The question here is which of 11 crystals of space group Cm has an effective electron mass of 0.294 mₑ, within 0.030 mₑ. The effective electron mass was calculated with PBEsol in VASP, for one candidate at a time. Earlier calculations give the band gap of every candidate. These values are collected in the table below.

```
candidate    band gap (eV)
Hf2GeSnO8            2.539
ScGaIn4N6            0.944
Y2Al3GaN6            2.114
NbVMoO8              1.013
AlGa5As3P3           1.035
Zn3SeS2              1.677
Al3InSe6             0.901
Na2MgSnSe3S          0.945
Zn2CdSn3O6           1.149
NaLuC4               2.093
GaInB2N4             1.907
```

In earlier results for crystals of space group Cm, the band gap and the effective electron mass mostly rise together, so that a larger band gap goes with a larger effective electron mass. We use this to pick candidates.

The search begins with Na2MgSnSe3S. Its effective electron mass is 0.243 mₑ. Since the result is too low, we moved to a larger band gap and calculated AlGa5As3P3 (1.035 eV), obtaining 0.104 mₑ. With AlGa5As3P3, the result went the wrong way, which means the band gap is not all that counts. We nevertheless continue the search. Since the result is too low, we moved to a larger band gap and calculated Zn2CdSn3O6 (1.149 eV), obtaining 0.201 mₑ. The value lies below the target. A crystal with a larger band gap is therefore next: GaInB2N4, whose band gap is 1.907 eV. It gives 0.311 mₑ. This crystal is the one we were looking for, and the search ends here.